Thickness of a film with (110) faces required for a given surface energy of MnFe (P4/mmm)

This section determines the thickness of a film with (110) faces for which the surface energy of MnFe (P4/mmm) is 2.43 J/m² within 0.02 J/m². All runs use MACE-MPA-0 in MACE. Runs are available at 3.4, 5.1, 6.9 and 8.6 Å and at no intermediate or further settings.

At 8.6 Å, the first calculation gives 2.83 J/m². With the first run at the edge of the range giving too high a value, the search could only move in one direction. 6.9 Å was therefore used next and gave 2.81 J/m².

The change was in the right direction but too small. Going further, to 5.1 Å, gives 2.73 J/m². Continuing in the same direction to 3.4 Å gives 2.42 J/m², as the previous step was too short. Since this is close enough to 2.43 J/m², the search is complete.

The following table gives every run described above, in the order performed.

```
thickness (Å),surface energy (J/m²)
8.6,2.83
6.9,2.81
5.1,2.73
3.4,2.42
```